### Finding the pressure that gives GeSb2Te2Se2 (Imm2) a wanted density

The question here concerns GeSb2Te2Se2 (Imm2): what pressure brings its density to 6.318 g/cm³, give or take 0.010 g/cm³? Calculations with PBEsol, carried out in the unnamed plane-wave code, provide the answer. In answering it, we can draw only on calculations at 0, 0.5, 1 and 2 GPa, the settings at which runs are possible.

The first run, at 0 GPa, gives 6.038 g/cm³. The result up to this point is too low. It is known that pressure raises the density, so the setting has to be shifted accordingly, and with 1 GPa the calculation gives 6.184 g/cm³. A linear estimate from the last two runs places the target at roughly 1.92 GPa, so the next run is at the nearest available setting, 2 GPa. It gives 6.319 g/cm³. With this result inside the tolerance, the search stops, having taken three runs in total.

The table below lists all of the runs described above, in the order in which they were made.

| pressure (GPa) | density (g/cm³) |
|---|---|
| 0 | 6.038 |
| 1 | 6.184 |
| 2 | 6.319 |